Target: a density of 11.30 g/cm³ for TaVN2 (P-6m2), within 0.04 g/cm³. The setting varied is biaxial strain in the (10-10) plane, and each run uses PET-MAD-S 1.6 in UPET. Only the following settings can be calculated: -2.4, -1.2, 0, +1.2 and +2.4 %.

The search starts at 0 %, which gives 11.06 g/cm³. Current value: too low. As stretching a crystal usually lowers its density, the search turns to -2.4 %, which returns 11.50 g/cm³. By a linear estimate the target lies at about -1.3 %. The nearest setting is -1.2 %, and it returns 11.28 g/cm³. That is close enough to 11.30 g/cm³, and the search finishes here.